## Minimum direct gap among crystals of space group R3m

Among 12 crystals of space group R3m, one with a minimum direct gap of 1.505 eV, within 0.060 eV, was sought. Candidates were calculated one after another with r2SCAN+D3(BJ), using the unnamed code. Values of mean nearest-neighbour distance from earlier calculations were available for all candidates and are given below.

```json
[
  {"candidate": "ZnSnSe2", "mean nearest-neighbour distance (Å)": 2.5445},
  {"candidate": "GaInTeSe", "mean nearest-neighbour distance (Å)": 2.6318},
  {"candidate": "InSe", "mean nearest-neighbour distance (Å)": 2.6435},
  {"candidate": "Ga2AsP", "mean nearest-neighbour distance (Å)": 2.3734},
  {"candidate": "Cd5Te2Se2S", "mean nearest-neighbour distance (Å)": 2.6592},
  {"candidate": "GaN", "mean nearest-neighbour distance (Å)": 1.9411},
  {"candidate": "InTe", "mean nearest-neighbour distance (Å)": 2.8131},
  {"candidate": "InS", "mean nearest-neighbour distance (Å)": 2.5206},
  {"candidate": "Zn5Te2Se2S", "mean nearest-neighbour distance (Å)": 2.4563},
  {"candidate": "ZrSi4C5", "mean nearest-neighbour distance (Å)": 1.9088},
  {"candidate": "Al2TeSe", "mean nearest-neighbour distance (Å)": 2.5455},
  {"candidate": "Sc3ZnGaCdO8", "mean nearest-neighbour distance (Å)": 2.0321}
]
```

In earlier results for crystals of space group R3m, those with a larger mean nearest-neighbour distance tended to have a smaller minimum direct gap. Candidates were chosen with this in mind. The search began with InSe, which gave 0.831 eV. Since the value fell short of the target, the next candidate was Ga2AsP, with a smaller mean nearest-neighbour distance of 2.3734 Å. Its result was 1.540 eV. With this result the crystal sought was found, and no further candidates were calculated.